How the strain along [010] under uniaxial stress sets the density of W3MoSe4S4 (Pm)

The aim here is to find the strain along [010] under uniaxial stress at which W3MoSe4S4 (Pm) has a density of 7.763 g/cm³, give or take 0.008 g/cm³, using calculations with PET-MAD-S 1.6+D3(BJ) in UPET. The calculations can only be run at a fixed set of settings, however: -1.5, -0.75, 0, +0.75 and +1.5 %.

A first calculation at 0 % comes out at 7.811 g/cm³. At this point the value is too high. It is well established that stretching a crystal usually lowers its density, so +1.5 % is the sensible next step. It gives 7.725 g/cm³.

If the last two results are joined by a straight line, the target lies at about +0.84 %. The nearest setting available, +0.75 %, gives 7.765 g/cm³. The result is within the tolerance, so the search finishes after three runs.